# Searching crystals of space group P-3m1 for a wanted minimum direct gap

We have 11 crystals of space group P-3m1. We want one with a minimum direct gap of 0.39 eV, give or take 0.07 eV. Each candidate is calculated in turn, using rev-vdW-DF2 in Quantum ESPRESSO. From earlier calculations, we have the following values of volume per atom.

| candidate | volume per atom (Å³) |
|---|---|
| Al2SeS | 23.53 |
| Y2Ge2O5 | 14.75 |
| Ga2SeS | 23.36 |
| ZrSn2S6 | 22.85 |
| WTeSe | 23.06 |
| In2SeS | 28.37 |
| BSe | 16.44 |
| Sb2Te3 | 33.72 |
| Bi4Sb2Se3 | 30.24 |
| HfSnS4 | 22.72 |
| Al2TeSe | 28.33 |

Here a rule from crystals of space group P-3m1 helps. As the volume per atom goes up, the minimum direct gap mostly goes down in these crystals. We choose accordingly.

First up: Ga2SeS. We get a minimum direct gap of 1.03 eV. Since the value exceeds the target, the next candidate should have a larger volume per atom. This is Al2TeSe, at 28.33 Å³, which yields 1.36 eV. This is a setback. Al2TeSe took us away from the target, against the rule of thumb. The volume per atom alone does not decide the result. We go on. Since the value exceeds the target, the next candidate should have a larger volume per atom. This is Sb2Te3, at 33.72 Å³, which yields 0.20 eV. Since the value is too low, a crystal with a smaller volume per atom is chosen next. This is Bi4Sb2Se3, with 30.24 Å³, and it gives 0.44 eV. So this is the crystal that matches the target of 0.39 eV. The search ends.